**A chosen change in volume per atom sought among bismuth-doped crystals**

It was to be found which of 11 bismuth-doped crystals reaches a change in volume per atom of 1.0 %, within 0.1 %. For this, the candidates were calculated one at a time with PBE, using VASP 6.6.1. From earlier calculations, the following values of distance to the site's neighbours are available for the candidates:

<table>
<tr><th>candidate</th><th>crystal structure</th><th>defect</th><th>mean distance to neighbours (Å)</th></tr>
<tr><td>Si3N4</td><td>Fd-3m</td><td>Bi-doped, cell of 28 atoms</td><td>2.1902</td></tr>
<tr><td>Si2GeC</td><td>P3m1</td><td>Bi-doped, cell of 36 atoms</td><td>2.5727</td></tr>
<tr><td>HgCdTe2</td><td>P-4m2</td><td>Bi-doped, cell of 32 atoms</td><td>3.0672</td></tr>
<tr><td>SnPbSeS</td><td>Pmm2</td><td>Bi-doped, cell of 32 atoms</td><td>3.1464</td></tr>
<tr><td>Sn2TeSe</td><td>R-3m</td><td>Bi-doped, cell of 28 atoms</td><td>3.1202</td></tr>
<tr><td>SiGeSn2O8</td><td>Pmmm</td><td>Bi-doped, cell of 48 atoms</td><td>2.1876</td></tr>
<tr><td>Ag2PdO2</td><td>Immm</td><td>Bi-doped, cell of 35 atoms</td><td>2.3794</td></tr>
<tr><td>Si2GeSn</td><td>P3m1</td><td>Bi-doped, cell of 32 atoms</td><td>2.7643</td></tr>
<tr><td>NaYS2</td><td>R-3m</td><td>Bi-doped, cell of 28 atoms</td><td>2.8259</td></tr>
<tr><td>LiOsO3</td><td>R-3c</td><td>Bi-doped, cell of 40 atoms</td><td>2.2266</td></tr>
<tr><td>Ag3AsS4</td><td>P-43m</td><td>Bi-doped, cell of 32 atoms</td><td>2.6291</td></tr>
</table>

For bismuth-doped crystals, a larger distance to the site's neighbours has been found in earlier results to go mostly with a smaller change in volume per atom. The choice was guided by this.

First, Bi-doped SiGeSn2O8 was calculated, with a result of 1.9 %.

To bring the result down, Bi-doped Ag2PdO2 was taken next, as its distance to the site's neighbours of 2.3794 Å is larger. It gave 3.6 %.

Against the rule of thumb, Bi-doped Ag2PdO2 took the result further from the target. Evidently the distance to the site's neighbours is not the only thing that matters, and the search went on. To bring the result down, Bi-doped NaYS2 was taken next, as its distance to the site's neighbours of 2.8259 Å is larger. It gave 0.9 %.

This agrees with the target of 1.0 % within the tolerance, and the search was concluded with this crystal. In total, three runs were made.